Setting the mean nearest-neighbour distance of ZnCd2Te3 (P3m1) by biaxial strain in the (0001) plane

This search determines the biaxial strain in the (0001) plane that brings the mean nearest-neighbour distance of ZnCd2Te3 (P3m1) to 2.7657 Å (tolerance 0.0020 Å). Each run is a PBE calculation in VASP. Runs are available only at -3.6, -2.4, -1.2 and 0 %.

The search starts at 0 %, where the value is 2.7699 Å.

The current value is too high, and stretching a crystal usually moves its atoms apart. This points to -2.4 % as the next setting. It gives 2.7477 Å.

Since the runs at -2.4 % and 0 % bracket the target, -1.2 % is tried next and gives 2.7586 Å.

No setting meets the target. The neighbours -1.2 % and 0 % bracket 2.7657 Å without either falling within the tolerance. 0 % comes closest, at 2.7699 Å, and linear interpolation places the target near -0.4 %.